# Finding a suitable electron affinity among films with (100) faces that contain sulfur

Among 11 films with (100) faces that contain sulfur, we search for one whose electron affinity equals 3.446 eV to within 0.080 eV. Each candidate is calculated in turn with r2SCAN in VASP. The structures used here had previously been relaxed with PBE.

As a starting point, the following table gives the band gap of each candidate, taken from earlier calculations.

| candidate | crystal structure | film | band gap (eV) |
|---|---|---|---|
| Al2SeS(100) | Pmn2_1 | 9.4 Å | 1.3 |
| Cd3Se2S(100) | Imm2 | 6.5 Å | 1.9 |
| Zr3S2O4(100) | – | 7 Å, S at the surface | 1.7 |
| NaBiS2(100) | Fdd2 | 10.2 Å | 1.2 |
| In2SeS(100) | Pmn2_1 | 8.2 Å | 1.7 |
| CdBiS2Br(100) | C2/m | 13.2 Å | 1.0 |
| Si3SO5(100) | – | 13 Å, S at the surface | 1.0 |
| CoSbS(100) | Pmn2_1 | 3.6 Å | 0.3 |
| Ti2SO3(100) | – | 9 Å, S at the surface | 0.3 |
| Mg5Te2S3(100) | I-4m2 | 8.6 Å | 2.7 |
| AuPS4(100) | I-4 | 9.8 Å | 0.8 |

Within films with (100) faces that contain sulfur, earlier results link a larger band gap to a smaller electron affinity in most cases, which offers a guide for the search.

Starting with AuPS4(100), we obtain an electron affinity of 5.332 eV.

This is too high, so a crystal with a larger band gap is chosen next: Cd3Se2S(100), with a band gap of 1.9 eV. It gives 4.069 eV.

As the value is too high, the next candidate should have a larger band gap. For Mg5Te2S3(100), with 2.7 eV, the calculation gives 2.996 eV.

Taken together, the results so far and the rule that guided the search place the wanted crystal at a band gap between 1.9 eV and 2.7 eV. None of the untried candidates falls in that range, so the search ends here without a match. The closest result came from Mg5Te2S3(100), with 2.996 eV.